**Adjusting the shear strain between [100] and [010] to reach a target mean nearest-neighbour distance in ZrHfN2 (C2/m)**

The task is to find the shear strain between [100] and [010] at which ZrHfN2 (C2/m) has a mean nearest-neighbour distance of 2.2541 Å, within 0.0010 Å. For this, calculations are made with PBE in CP2K 2026.2. Runs are restricted to a fixed set of settings, namely 0, +1.2, +2.4 and +3.6 %.

The search is started at 0 %, where 2.2704 Å is obtained.
The search was started at an extreme setting, and the result came out too high. Only one direction is left open. With +1.2 %, the next run yields 2.2634 Å.
From the last two runs, a straight line gives about +2.8 % for the target. The closest available setting, +2.4 %, is chosen, and 2.2542 Å is found.
This is within the tolerance, so the search is complete.